Adjusting pressure to reach a target density in Al2Ni2CuPt (P-4m2)

To find the pressure at which Al2Ni2CuPt (P-4m2) has a density of 8.43 g/cm³ within 0.05 g/cm³, runs at several settings are calculated with LDA in SIESTA. Calculations are available only at 0, 5, 10 and 20 GPa.

At 0 GPa, the first calculation gives 8.13 g/cm³. So far the value is too low. It is known that pressure raises the density, and this points to 5 GPa as the next setting. The calculation there gives 8.40 g/cm³. The result is within the tolerance, and with that the search is complete after two runs.